Biaxial strain in the (100) plane as a means of setting the density of In2O3 (C2/m)

The aim is to find the biaxial strain in the (100) plane at which In2O3 (C2/m) has a density of 6.792 g/cm³, to within 0.010 g/cm³. Calculations were carried out with r2SCAN in VASP 6.6.1. Results can be obtained at -2, -1, 0, +1 and +2 %, but not at intermediate or further settings.

The value obtained at 0 %, the starting point, is 6.949 g/cm³.

The result up to this point is too high. Given that stretching a crystal usually lowers its density, the setting +1 % is taken next, and it gives 6.874 g/cm³.

A straight line through the last two runs reaches the target at about +2.1 %. The nearest available setting, +2 %, gives 6.799 g/cm³.

This agrees with the target of 6.792 g/cm³ within the tolerance, and the search ends after three runs.